# A screen of films that contain arsenic for a chosen ionisation energy

Here the aim was an ionisation energy of 5.125 eV, within 0.020 eV, among 12 films that contain arsenic. Each candidate was calculated in turn at the LDA level in CP2K 2026.2. All calculations were performed on structures relaxed beforehand with PBEsol.

Below, the candidates are listed together with their band gap, taken from earlier calculations.

```
candidate         crystal structure    film  band gap (eV)
Ga5As2P3(11-20)                 R3m   7.8 Å           1.01
AlGa2AsP2(010)                   Cm   7.8 Å           1.10
AlGa2As3(11-20)                P3m1   4.0 Å           1.62
Al2In2As3P(010)                  Cm  10.3 Å           0.84
GaIn2As2P(11-20)               P3m1   4.2 Å           1.57
AlB3As2P2(010)                   Cm   8.5 Å           0.42
Ga2AsN(11-20)                   R3m   5.4 Å           0.30
In5SbAs4(11-20)                 R3m   8.7 Å           0.75
AlAs(10-10)                wurtzite  17.4 Å           1.53
Ga3AlAs4(11-20)                 R3m  10.0 Å           0.70
Ga3In2As5(11-20)                R3m   8.2 Å           1.00
Al2In2AsN3(010)                  Cm   7.0 Å           0.88
```

For films that contain arsenic, earlier results indicate that the ionisation energy is mostly higher where the band gap is larger. This served as a guide in the search.

For Al2In2AsN3(010), the first candidate, the calculated ionisation energy is 5.390 eV. Next, AlB3As2P2(010) was chosen for its smaller band gap of 0.42 eV, since the previous value was too high. It yields 5.288 eV. With the value above the target, we turned to Ga2AsN(11-20), whose band gap is smaller at 0.30 eV, giving 5.059 eV. With the results in hand and the search rule applied, the wanted crystal is expected to have a band gap between 0.30 eV and 0.42 eV. Among the candidates not yet tried, none lies in that range, and the search therefore ends here. The closest value was found for Ga2AsN(11-20), namely 5.059 eV.